This page records a search among 11 crystals of three elements for an effective hole mass of 0.519 mₑ, with a tolerance of 0.060 mₑ. Each candidate is calculated in turn with r2SCAN in VASP 6.6.1.

From previous calculations, the minimum direct gap of each candidate is as follows.

| candidate | structure | minimum direct gap (eV) |
|---|---|---|
| Ca2MgO3 | P-3m1 | 5.11 |
| NaBiS2 | I4_1/amd | 1.17 |
| Ge2PbC3 | P3m1 | 0.86 |
| TiSi3O8 | Immm | 2.25 |
| YNbO4 | P2/c | 4.17 |
| RbAuI3 | C2/m | 0.93 |
| MgGeO2 | R-3m | 1.86 |
| Zn2Cd3Se5 | R3m | 1.12 |
| Al2BiSe4 | P4/nnc | 2.69 |
| Li2Ta4O11 | R-3c | 4.08 |
| CdSnS2 | P-4m2 | 1.13 |

In earlier work on crystals of three elements, the effective hole mass has generally been larger where the minimum direct gap is larger, so we pick candidates with that in mind. For Zn2Cd3Se5, the first candidate, the calculated effective hole mass is 0.285 mₑ. Since the value is too low, a crystal with a larger minimum direct gap comes next. That is NaBiS2, at 1.17 eV, and it yields 0.146 mₑ. The result for NaBiS2 has moved away from the target, against the rule of thumb, so the minimum direct gap is clearly not all that counts. The search continues. Since the value is too low, a crystal with a larger minimum direct gap comes next. That is TiSi3O8, at 2.25 eV, and it yields 1.442 mₑ. The result is too high. Choosing a smaller minimum direct gap, we take MgGeO2, whose minimum direct gap is 1.86 eV, and get 0.538 mₑ. This is the crystal we were looking for, so the search ends here.